### Finding a crystal with a given ionisation energy among films with (11-20) faces that contain bismuth

The aim was to find, among 8 films with (11-20) faces that contain bismuth, a crystal with an ionisation energy of 4.270 eV within 0.050 eV. Calculations used PBE in SIESTA, one candidate after another. We took the structures from earlier relaxations with PBEsol.

For each candidate, the band gap is known from earlier calculations, as shown in the following table.

```
candidate             crystal structure                     film  band gap (eV)
Sc2Tl5Bi3Te10(11-20)                  –  11 Å, Sc at the surface            0.5
Mg4GaBi(11-20)                     R-3m                    4.7 Å            0.3
Y2PdPtBi2(11-20)                    R3m                    4.7 Å            0.3
BiSb(11-20)                         R3m                    6.7 Å            0.3
Li2NbBiO6(11-20)                    R-3                   10.4 Å            0.9
Lu2Tl5Bi3Te10(11-20)                  –  11 Å, Lu at the surface            0.4
GaInBi2(11-20)                     P3m1                    6.9 Å            0.3
Al2Ga4BiSbP4(11-20)                   –   8 Å, Bi at the surface            0.9
```

Earlier results for films with (11-20) faces that contain bismuth show that those with a larger band gap mostly have a higher ionisation energy. We used this to guide the choice.

1. The first candidate is Mg4GaBi(11-20). Its ionisation energy is 3.343 eV.
2. The value is too low. The next candidate, Sc2Tl5Bi3Te10(11-20), has a larger band gap of 0.5 eV and gives 4.428 eV.
3. To lower the result, we chose Lu2Tl5Bi3Te10(11-20), whose band gap is smaller (0.4 eV). This gives 4.289 eV.

It is therefore the crystal we were looking for. The search took three runs.